Here the target is a band gap of 1.330 eV for ZnCdTeSe (P3m1), within 0.006 eV, and the quantity we vary is the biaxial strain in the (10-10) plane. Calculations are done with GLLB-SC in GPAW 26.7.0. The structures used here were not relaxed with the same method: they had been relaxed with PBE beforehand. Keep in mind that calculations are available only at -1.5, 0, +1.5 and +3 %, so the answer has to be one of these settings.

The calculation at +3 % comes out at 0.923 eV. A value that is too low at an extreme setting leaves only one direction open. Accordingly, 0 % was examined next, and it gave 1.331 eV. That is close enough to the target of 1.330 eV, and the search ends after two runs.